This memo tracks a search through 16 crystals of space group P6/mmm for a density of 1.20 g/cm³, within 0.30 g/cm³. Each candidate is run separately with PBE in the unnamed plane-wave code.

For reference, the known values of mean atomic mass are:

| candidate | mean atomic mass (u) |
|---|---|
| Al2MoN3 | 31.99 |
| Si2Ge2P | 46.48 |
| B3As | 26.84 |
| NaH | 12.00 |
| Si2Br3 | 59.18 |
| CsH5 | 22.99 |
| Ti3O4 | 29.66 |
| BeS5 | 28.22 |
| Ti2PtTe2 | 109.20 |
| AlSn | 72.85 |
| Hf4Te | 168.31 |
| Ta2SiO3 | 73.00 |
| AlCu2 | 51.36 |
| Hf2Br | 145.63 |
| Hf4Pt | 181.81 |
| TiPb2 | 154.09 |

Among crystals of space group P6/mmm, those with a higher mean atomic mass mostly have a higher density as well, judging by earlier results. That shapes which candidate we try.

The first candidate is CsH5, and its density comes out at 3.35 g/cm³.

Since the value is too high, we try NaH, which has a lower mean atomic mass of 12.00 u. Result: 1.07 g/cm³.

So this is the one, and the search ends here.